The task is to find the pressure at which the lattice parameter a of TiCr3Mo4N8 (P3m1) reaches 2.813 Å, within 0.001 Å. Each run is a MACE-MPA-0 calculation in MACE. The workflow accepts 0, 2, 4, 6 and 8 GPa as settings and no others.

The first run, at 0 GPa, gives 2.818 Å. The result is too high, and because pressure usually shortens the lattice parameters, the search moves to 2 GPa. This run gives 2.813 Å. With this result inside the tolerance, the workflow finishes after two runs.